Among 8 crystals of space group Cm, the workflow searches for one with a Debye temperature of 357.7 K within 5.0 K. The Debye temperature is obtained from PET-MAD-S 1.6 calculations in UPET, one candidate at a time.

For each candidate, the mean nearest-neighbour distance is already known from previous calculations and is listed below.

\begin{tabular}{lr}
\hline
candidate & mean nearest-neighbour distance (Å) \\
\hline
ZnCd4SeS4 & 2.472 \\
Mg4TeS3 & 2.496 \\
Sc4AsN3 & 2.163 \\
Y3ScGaInN6 & 2.238 \\
Zn2AlAgSeS3 & 2.332 \\
In8AsP7 & 2.560 \\
Al5SbAs3P3 & 2.418 \\
Ga2In2SbAsP2 & 2.470 \\
\hline
\end{tabular}

Earlier results for crystals of space group Cm show that those with a larger mean nearest-neighbour distance mostly have a lower Debye temperature. The next candidate is chosen with this in mind.

The first calculation is for Ga2In2SbAsP2. Its Debye temperature comes out as 284.8 K.

The last result falls short of the target, so Y3ScGaInN6 is calculated next, with a smaller mean nearest-neighbour distance of 2.238 Å. It gives 415.3 K.

By a straight line through the two latest results, the target lies near a mean nearest-neighbour distance of 2.340 Å. So next is Zn2AlAgSeS3, at 2.332 Å: 287.1 K.

The search over three runs did not find the crystal it was looking for. Based on the guiding rule and the values obtained, its mean nearest-neighbour distance should lie between 2.238 Å and 2.332 Å. No untried candidate falls in this window. The value closest to the aim was 415.3 K, for Y3ScGaInN6.